## Candidates from crystals that contain hafnium with a required minimum direct gap

Which of 9 crystals that contain hafnium has a minimum direct gap of 1.8 eV, within 0.2 eV? To find out, we calculate the minimum direct gap of one candidate after another with HSE06@PBE in GPAW. These calculations start from structures that had previously been relaxed with PBEsol. For all candidates, the mean atomic mass is known in advance. The values are as follows.

| candidate | mean atomic mass (u) |
|---|---|
| SrHfO3 (cubic perovskite) | 63 |
| HfSn5N8 (F-43m) | 63 |
| HfSiGe4N8 (R3m) | 44 |
| KYHf2Se6 (Amm2) | 96 |
| HfSnO3 (I4/m) | 69 |
| BaSr2Hf3O9 (P-3m1) | 66 |
| Mg2HfSiO6 (Cc) | 35 |
| Sr2HfSnO6 (P4/mmm) | 57 |
| HfSnPb2O6 (P4mm) | 81 |

For crystals that contain hafnium, previous results indicate that the minimum direct gap is mostly smaller where the mean atomic mass is higher. This trend is used to choose candidates.

A first calculation, for HfSnPb2O6, yields 3.7 eV.

Since the value is too high, the next candidate is KYHf2Se6, with a higher mean atomic mass of 96 u. Its result is 1.7 eV.

It matches the target of 1.8 eV within the tolerance, and the search stops after two runs.